Finding a crystal of a chosen band gap among crystals that contain boron

Sought: which of 13 crystals that contain boron has a band gap of 0.558 eV, within 0.100 eV. The band gap is calculated with LDA in GPAW 26.7.0, one candidate at a time. The geometries used here come from an earlier relaxation with r2SCAN+rVV10.

The mean atomic mass of each candidate is already known and is listed below.

| candidate | mean atomic mass (u) |
|---|---|
| AlB2N3 (Fmm2) | 15.1 |
| B2PN (P-6m2) | 16.7 |
| Al2B4As3N3 (Amm2) | 30.3 |
| GaB2N3 (Cmcm) | 22.2 |
| InB3As2N2 (P3m1) | 40.6 |
| Al2B4P3N3 (Amm2) | 19.3 |
| InBP2 (P-3m1) | 46.9 |
| B2PN (Amm2) | 16.7 |
| Al2B4Sb3N3 (Amm2) | 42.0 |
| Ga3B3AsN5 (P3m1) | 32.2 |
| ScBN2 (P-6m2) | 20.9 |
| Ga2BN3 (Amm2) | 32.0 |
| GaBN2 (P-62m) | 27.1 |

The choice was guided by earlier results for crystals that contain boron: where the mean atomic mass is higher, the band gap is mostly smaller.

First candidate: GaBN2. Result: 2.194 eV. Too high. Next comes Al2B4Sb3N3, whose mean atomic mass is higher (42.0 u). Result: 0.000 eV. A straight line through the last two points meets the target at a mean atomic mass of about 38.2 u. InB3As2N2 is taken as nearest, at 40.6 u, and gives 0.000 eV. Since the last value falls short of the target, a candidate with a lower mean atomic mass is chosen. Ga3B3AsN5 (32.2 u) gives 0.000 eV. To bring the result up, Al2B4As3N3 is calculated next, with a lower mean atomic mass of 30.3 u. It gives 0.492 eV. This crystal matches the target, so the search is stopped. Total: five runs.